### Search among crystals that contain iron for a specified elastic constant C44

The aim of this search is to identify, among 11 crystals that contain iron, one whose elastic constant C44 equals 50.4 GPa to within 3.0 GPa. Each candidate was calculated individually with LAMMPS at the EAM level. The table below gives the mean nearest-neighbour distance of each candidate, taken from earlier calculations.

| candidate | structure | mean nearest-neighbour distance (Å) |
|---|---|---|
| FeCoNi2 | Heusler | 2.45 |
| Fe5Co4Ni3Pt2 | P4mm | 2.44 |
| Fe2Pd3Pt3 | P4mm | 2.68 |
| Zr2FePd3 | R-3m | 2.75 |
| FeAuPd6 | P4/mmm | 2.71 |
| TaFe8W3 | P3m1 | 2.50 |
| Fe7Pt | Im-3m | 2.46 |
| Fe5Co4Ni | R-3m | 2.45 |
| Fe4Ni3Pt | P4/mmm | 2.51 |
| FePd6Pt | P4/mmm | 2.71 |
| FeNi2Au | R-3m | 2.55 |

Among crystals that contain iron, a larger mean nearest-neighbour distance has in earlier results mostly gone with a lower elastic constant C44. The selection of candidates was guided accordingly. For Fe4Ni3Pt, taken first, the result is 96.8 GPa. The value lies above the target. The next candidate, FeAuPd6, has a larger mean nearest-neighbour distance of 2.71 Å and yields 71.1 GPa. As the result exceeds the target, we turned to Zr2FePd3, whose mean nearest-neighbour distance is larger (2.75 Å). The calculated value is 50.8 GPa. This is the crystal sought, identified after three runs.